The search covers 11 crystals of three elements, looking for a volume per atom of 11.96 Å³ give or take 0.60 Å³. Each candidate is calculated in turn, with PET-OMat-S in UPET.

The candidates, with their known mean atomic mass:

```
candidate	structure	mean atomic mass (u)
Cd3TeSe2	I4/mmm	103.80
Al2GaAs3	Cm	58.08
Al5InSb6	P3m1	81.69
CoPdSi	Amm2	64.48
PdPtSi4	R-3m	68.97
TiOF	R-3m	27.62
TiMnCo2	Heusler	55.17
MnFe2Co	Cmcm	56.39
Zr3Ta3Pb4	Amm2	164.53
Hf4CN3	C2/m	96.00
Ge5SnN8	F-43m	42.42
```

For crystals of three elements, earlier results link a higher mean atomic mass with a larger volume per atom in most cases. That trend steers the choice of candidate.

Al2GaAs3 is calculated first and gives 23.63 Å³. Since the value is too high, TiOF is chosen for its lower mean atomic mass of 27.62 u. Its result is 10.48 Å³. Linear estimate from the last two results: a mean atomic mass of about 31.05 u. The closest remaining candidate is Ge5SnN8, at 42.42 u. It gives 10.83 Å³. Too low. The next candidate should have a higher mean atomic mass, so TiMnCo2 (55.17 u) is tried. It gives 12.50 Å³. That result meets the target of 11.96 Å³, and the search stops after four runs.